This record asks which of 9 crystals that contain calcium has a formation energy of −1.079 eV/atom, to within 0.100 eV/atom. The formation energy is calculated for one candidate at a time with PBEsol in Quantum ESPRESSO. Earlier calculations give the following values of volume per atom for the candidates:

| candidate | structure | volume per atom (Å³) |
|---|---|---|
| CaZnSbF | P4/nmm | 19.331 |
| BaCa | CsCl type | 49.523 |
| CaClF | P4/nmm | 16.644 |
| Ca3VN3 | Cmcm | 15.493 |
| CaLaNi2S6 | Fm-3m | 17.932 |
| Ca2ScTaO6 | P4/mmm | 12.758 |
| Cs4Ca4SbAs2P | I4mm | 36.759 |
| Ca3BiN | Pm-3m | 22.715 |
| Ba2SrCaZr4O12 | I4/mmm | 14.286 |

Earlier work on crystals that contain calcium suggests that their volumes per atom and formation energies mostly rise together, a larger volume per atom going with a higher formation energy. That guided the selection here. A first calculation for CaZnSbF returns −1.725 eV/atom. Too low. Moving to a larger volume per atom, the search takes Ca3BiN, at 22.715 Å³, which returns −1.128 eV/atom. This crystal meets the target within the tolerance, and the search finished after two runs.